Finding the pressure that gives MgReBiSb (I4/mmm) its wanted volume per atom

At which pressure does the volume per atom of MgReBiSb (I4/mmm) reach 21.9 Å³, within 0.1 Å³? Calculations with PBEsol in VASP 6.6.1 answer this. Only the settings 0, 1, 2 and 3 GPa are available for a run, and the search stays within them.

We start at 0 GPa and obtain 22.2 Å³. At this point the value is too high. The next run uses 2 GPa, because pressure lowers the volume per atom, and it gives 21.6 Å³. A linear estimate gives about 1.0 GPa. Since 1 GPa is the nearest available setting, we run it and get 21.9 Å³. The search ends here, since the result matches 21.9 Å³ within the tolerance.